We search 9 crystals of three elements for one with an effective hole mass of 0.427 mₑ, within 0.030 mₑ. One candidate at a time is calculated with PBEsol in VASP.

The table below lists the band gap for each candidate. These values come from earlier calculations.

| candidate | structure | band gap (eV) |
|---|---|---|
| Na3LiBr4 | Pm-3m | 4.19 |
| NbCu3Se4 | P-43m | 1.33 |
| BaLiAs | P6_3/mmc | 0.80 |
| Mg3Te2S | C2/m | 0.35 |
| Mg6Te5Se | P3m1 | 1.95 |
| Al2Ga3N5 | Cm | 2.55 |
| MgIn2O4 | spinel | 1.90 |
| ScCuS2 | R-3m | 1.01 |
| MgZnTe2 | P6_3mc | 1.27 |

The choice is guided by earlier results for crystals of three elements. In these, the crystals with a larger band gap mostly also have a larger effective hole mass. First, NbCu3Se4 is calculated. The result is an effective hole mass of 0.579 mₑ. To lower the result, we choose a smaller band gap. The candidate BaLiAs (0.80 eV) gives 0.194 mₑ. Linear estimate from the last two results: band gap about 1.12 eV. The nearest remaining candidate, ScCuS2 at 1.01 eV, gives 0.441 mₑ. The result lies within the tolerance around the target, which makes this crystal the answer to the search.